Target: a band gap of 3.060 eV for BaZrO3 (cubic perovskite), within 0.005 eV. Variable: shear strain between [001] and [110]. Method: optB88-vdW in SIESTA. The available settings are limited to 0, +0.75, +1.5 and +2.25 %.

Starting at 0 %, the calculation gives 3.090 eV. Run one sat at the edge of the available settings and came out too high. With one side left to search, +0.75 % is next. Result: 3.059 eV. The result lies within tolerance. Total: two runs. Interpolation between runs puts exactly 3.060 eV at about +0.726 %.